Mean nearest-neighbour distance of Sr2NbWO6 (P4/m) as a function of pressure

The question is this. At what pressure does the mean nearest-neighbour distance of Sr2NbWO6 (P4/m) reach 2.12 Å, within 0.01 Å? We answer it with LDA calculations in SIESTA 5.4.2. Runs are only possible at 0, 4, 8 and 12 GPa.

Run one, at 12 GPa, returns 2.08 Å. So far the value is too low. Since pressure usually brings the atoms closer together, the search moves to 4 GPa. The result is 2.10 Å. The value moved towards the target but did not reach it. So we carry on to 0 GPa. It gives 2.12 Å. That lies within the tolerance. The search is complete after three runs.